## What pressure gives GaCu2Ir (Heusler) the volume per atom we want?

At which pressure does the volume per atom of GaCu2Ir (Heusler) reach 12.119 Å³, give or take 0.050 Å³? Calculations with PET-OMAD-S in UPET 0.3.1 can answer that. Only 0, 5, 10, 15 and 20 GPa are available as settings for the runs.

The first run, at 0 GPa, gives 12.723 Å³. The value so far is too high. Since pressure lowers the volume per atom, the next setting to try is 5 GPa, which gives 12.411 Å³.

On a straight line through the last two points, the target sits at about 9.7 GPa. The closest setting available is 10 GPa, with a result of 12.140 Å³. This is close enough to the target of 12.119 Å³, and the search stops.

For reference, here are all the runs, in the order they were carried out.

```json
[
  {"pressure (GPa)": 0, "volume per atom (Å³)": 12.723},
  {"pressure (GPa)": 5, "volume per atom (Å³)": 12.411},
  {"pressure (GPa)": 10, "volume per atom (Å³)": 12.140}
]
```